Calculations with HSE06 in VASP 6.6.1 are made for one candidate after another, to find which of 8 crystals of three elements has an effective electron mass of 0.226 mₑ within 0.010 mₑ. Before these calculations, the structures were relaxed with r2SCAN, which is not the method used here. From earlier calculations, the candidates have the following values of minimum direct gap.

| candidate | structure | minimum direct gap (eV) |
|---|---|---|
| NbTlPt | half-Heusler | 1.115 |
| NbInPt | half-Heusler | 1.041 |
| ScIn5N6 | P3m1 | 1.217 |
| Al2CO | P-4m2 | 2.333 |
| LiBS2 | I-42d | 3.397 |
| NaBO2 | I-42d | 8.459 |
| NbRhSi | half-Heusler | 1.543 |
| NbGaPt | half-Heusler | 1.093 |

Among crystals of three elements, a larger minimum direct gap has in earlier results mostly gone with a larger effective electron mass. The search makes use of this. The calculation for ScIn5N6, the first candidate, gives an effective electron mass of 0.139 mₑ. The result falls short of the target, so the search turns to a larger minimum direct gap. With Al2CO, whose minimum direct gap is 2.333 eV, the value is 0.280 mₑ. A linear estimate places the target at a minimum direct gap of about 1.906 eV. Among the remaining candidates, NbRhSi is nearest with 1.543 eV, and its result is 0.223 mₑ. With the target at 0.226 mₑ, this result is close enough, and the search concludes with this crystal.